We look for the pressure at which PbTiO3 (cubic perovskite) has a band gap of 1.525 eV, within 0.006 eV, using PBEsol in FLEUR. All calculations start from structures relaxed with PBE. The set of possible settings is limited to 0, 4, 8, 12 and 16 GPa.

At 0 GPa, the first result is 1.612 eV. Starting from an extreme setting gave a value that is too high. That leaves settings on one side only, and the next run, with 4 GPa, gives 1.585 eV. A straight line through the two latest results hits the target at about 12.9 GPa. The closest setting is 12 GPa, with a result of 1.527 eV. This result is close enough to 1.525 eV, so we stop here.

For reference, here are all the runs in the order they were carried out.

```
pressure (GPa)  band gap (eV)
0                       1.612
4                       1.585
12                      1.527
```